### Locating the biaxial strain in the (11-20) plane at which Ta2W3MoN6 (P3m1) attains a given density

Calculations with PBE in VASP are used to locate the biaxial strain in the (11-20) plane at which the density of Ta2W3MoN6 (P3m1) reaches 12.18 g/cm³ to within 0.01 g/cm³. Runs are limited to 0, +1, +2 and +3 %, and no intermediate settings are available.

We begin at 0 %, which gives 12.25 g/cm³.

Physically, stretching a crystal usually lowers its density. As the value so far is too high, the next run was made with +2 %, which yields 12.09 g/cm³.

The last two results define a straight line that meets the target at about +0.9 %. At +1 %, the nearest setting available, the value is 12.18 g/cm³.

With this, the target of 12.18 g/cm³ is met within the tolerance, and the search stops here.